This part of the report searches for the biaxial strain in the (001) plane that gives ZrTi2Pb3O9 (Pmm2) a mean nearest-neighbour distance of 2.018 Å, within 0.001 Å, based on calculations with PBE in Quantum ESPRESSO. Only the settings -0.8, 0, +0.8 and +1.6 % were available for the runs.

I started with a run at 0 %, which gives 2.021 Å.
Physics gives a clear hint here: stretching a crystal usually moves its atoms apart. With the value too high, the next setting to try was -0.8 %, and it produced 2.018 Å.
This is close enough to the target of 2.018 Å, so the search ended after two runs.